### Biaxial strain in the (001) plane required for a given mean nearest-neighbour distance in SiC (zinc blende)

The biaxial strain in the (001) plane at which SiC (zinc blende) attains a mean nearest-neighbour distance of 1.879 Å, within 0.001 Å, is sought through calculations with PBE in VASP. Values exist only at -3, -2, -1 and 0 %, with no intermediate settings.

Run one, at 0 %, gives 1.896 Å. With the current value too high, the search moves to -1 %, because stretching a crystal usually moves its atoms apart. This setting gives 1.888 Å. A straight line through the last two runs reaches the target at about -2.1 %, and the nearest available setting, -2 %, gives 1.879 Å. As this lies within the tolerance, no further runs are needed. The search took three runs.